### Si2Bi2O (I4/mmm): finding the pressure that gives a chosen lattice parameter a

This section determines the pressure at which Si2Bi2O (I4/mmm) attains a lattice parameter a of 5.26 Å, with a tolerance of 0.01 Å. All runs use PBE+D3(BJ) in VASP. The available runs are limited to 0, 1, 2 and 3 GPa.

We begin at 0 GPa. The result is 5.33 Å. The value so far is too high. It is known that pressure usually shortens the lattice parameters. The next setting is therefore 1 GPa, on the side this points to. It gives 5.29 Å.

By a linear estimate, the target lies at about 1.8 GPa. The closest setting we can use is 2 GPa, which gives 5.26 Å. This meets the target of 5.26 Å within the tolerance. The search stops after three runs.